# Selecting from films that contain platinum by electron affinity

We search 10 films that contain platinum for an electron affinity of 3.698 eV, within 0.200 eV, with one r2SCAN calculation in VASP per candidate. The mean nearest-neighbour distance of each candidate, known from earlier calculations, is listed below.

```
candidate	crystal structure	film	mean nearest-neighbour distance (Å)
Cs2PtBr6(110)	Fm-3m	7.8 Å	2.76
PtSnSe(001)	P2_13	9.5 Å	2.50
K2PtC2(11-20)	P-3m1	5.1 Å	2.01
Cs2PtC2(11-20)	P-3m1	11.5 Å	2.15
Ti2PdPtSi2(100)	Pmn2_1	3.8 Å	2.49
PtP2(001)	Pa-3	5.7 Å	2.20
K2PtBr6(111)	Fm-3m	11.5 Å	2.71
PtSbAs(001)	P2_13	12.4 Å	2.52
PtS(101)	P4_2/mmc	9.0 Å	2.27
Rb2PtI6(111)	Fm-3m	19.3 Å	2.97
```

For films that contain platinum, earlier results indicate that the electron affinity is mostly larger where the mean nearest-neighbour distance is larger. This guides the choice.

The first candidate, PtS(101), gives 5.063 eV. A smaller mean nearest-neighbour distance should lower the result, so K2PtC2(11-20) (2.01 Å) is calculated next, giving 0.341 eV. The straight line through the last two results reaches the target near a mean nearest-neighbour distance of 2.19 Å. The nearest candidate left is PtP2(001) (2.20 Å), with 4.969 eV. A linear estimate from the last two results places the target at a mean nearest-neighbour distance of about 2.15 Å. The closest remaining candidate is Cs2PtC2(11-20), at 2.15 Å, which gives 0.751 eV. Based on the results so far and the search rule, the wanted crystal should have a mean nearest-neighbour distance between 2.15 Å and 2.20 Å, but none of the untried candidates falls in this range. The closest result was that of PtP2(001), 4.969 eV.